Which pressure gives AlB6N7 (Fmm2) a lattice parameter c of 4.435 Å, within 0.001 Å? Runs with PET-MAD-S 1.6+D3(BJ) in UPET 0.3.1 are used to find it. Runs are available only at 0, 1, 2 and 4 GPa.

The first setting is 0 GPa. It gives 4.449 Å.

So far the result is too high. Because pressure usually shortens the lattice parameters, the search moved to 2 GPa. That run gave 4.435 Å. The target of 4.435 Å is reached within the tolerance. The search ends here after two runs.